The question here is which of 8 crystals that contain selenium has a band gap of 2.1 eV, to within 0.1 eV. We calculate the band gap for one candidate at a time with HSE06@PBE in GPAW. Before these calculations, all structures had been relaxed using PBEsol.

The mean atomic mass of all candidates is already available, as shown in the following table.

| candidate | mean atomic mass (u) |
|---|---|
| BeSe (zinc blende) | 44.0 |
| ZnCd5TeSe5 (Cm) | 95.8 |
| Mg2Pb2SeS3 (P3m1) | 79.8 |
| YAlSe3 (Imma) | 70.6 |
| BaSe2 (C2/c) | 98.4 |
| Zn3CdSe2S2 (Cmm2) | 66.3 |
| Zn4SeS3 (Pm) | 54.6 |
| Bi2Sb2Te5Se (Cm) | 137.8 |

Among crystals that contain selenium, a higher mean atomic mass has mostly gone with a smaller band gap in earlier results. We use this to choose the next candidate.

1. A first calculation, for BeSe, yields a band gap of 3.4 eV.
2. The result is too high. Choosing a higher mean atomic mass, we take Mg2Pb2SeS3, whose mean atomic mass is 79.8 u, and get 2.2 eV.

This crystal is the one sought, which ends the search after two runs.